## Which of the crystals of space group I4mm that contain germanium has the wanted density of states near the Fermi level

Our target is a density of states near the Fermi level of 0.43 states/eV per atom, with a tolerance of 0.04 states/eV per atom, somewhere among 17 crystals of space group I4mm that contain germanium. We calculate the candidates one by one with PBEsol in VASP. For each candidate, the volume per atom is already available from earlier calculations. The values are as follows.

```
candidate    volume per atom (Å³)
EuPtGe3                    19.603
VSiGe                      13.387
La2Sc2SiGe                 24.559
EuIrGe3                    19.255
CdCu2GeO4                  11.945
TaWGe                      15.945
NbW2Si3Ge3                 14.463
WSiGe                      14.142
LaIrGe3                    19.565
SrPtGe3                    20.252
CuGe4Te2Se3                22.141
NdIrGe3                    19.134
HfTiCu2Ge2                 14.950
W2MoSi5Ge                  13.604
TaSiGe                     15.149
NbW2Si5Ge                  13.948
MoSiGe                     14.061
```

For crystals of space group I4mm that contain germanium, earlier results suggest that the density of states near the Fermi level is mostly higher when the volume per atom is larger. The choice of candidates follows this trend.

First up is LaIrGe3, with a result of 0.29 states/eV per atom. Too low, so we choose a larger volume per atom. The next candidate is SrPtGe3 (20.252 Å³), which gives 0.32 states/eV per atom. The target lies above this result, so the search continues with CuGe4Te2Se3, which has a larger volume per atom of 22.141 Å³. It yields 0.40 states/eV per atom. This is the crystal the search was looking for.